**Finding the share of Na replaced by Li that gives NaH (rock salt) the mean nearest-neighbour distance I want**

The aim is to locate the share of Na replaced by Li for which the mean nearest-neighbour distance of NaH (rock salt) comes to 1.9963 Å within 0.0200 Å, using PBEsol in VASP. Keep in mind that the available settings are limited to 0, 25, 50, 75 and 100 %.

Starting at 75 %, the calculation yields 2.1244 Å. The result lies above the target, and a second run at 100 % is needed to see which way the value moves. It comes out at 1.9881 Å. The result is within the tolerance, which ends the search after two runs.